The task was to determine at which share of Te replaced by S ScSbTeSe2 (single layer) has a mean nearest-neighbour distance of 2.671 Å to within 0.005 Å. I answered it with PBEsol runs in the unnamed code. I can only run calculations at the following settings: 0, 25, 50, 75 and 100 %.

I started at 25 % and obtained 2.721 Å. With the value too high and only one run done, I chose 0 % as a probe. It gave 2.790 Å.

A straight line through the last two runs reaches the target at about 43 %. The nearest available setting is 50 %, which gave 2.687 Å. That moved toward the target but fell short. Going further, to 75 %, gave 2.674 Å. The result lies within the tolerance of the target, so no further runs are needed.